At what pressure does AlCuPt (Imma) have a density of 12.105 g/cm³, within 0.030 g/cm³? This is determined by calculation, using r2SCAN in VASP. The settings that can be calculated are 0, 2.5, 5 and 10 GPa. Values in between cannot be run.

The initial run was made at 0 GPa and gave 11.804 g/cm³. With the current result too low, the search moves to 2.5 GPa, because pressure raises the density. The new value is 11.965 g/cm³. A straight line through the last two runs reaches the target at about 4.7 GPa. The nearest available setting is 5 GPa, which gives 12.118 g/cm³. This is within tolerance of the target, so the search ends after three runs.

The table below lists each run in turn, from first to last.

\begin{tabular}{lr}
\hline
pressure (GPa) & density (g/cm³) \\
\hline
0 & 11.804 \\
2.5 & 11.965 \\
5 & 12.118 \\
\hline
\end{tabular}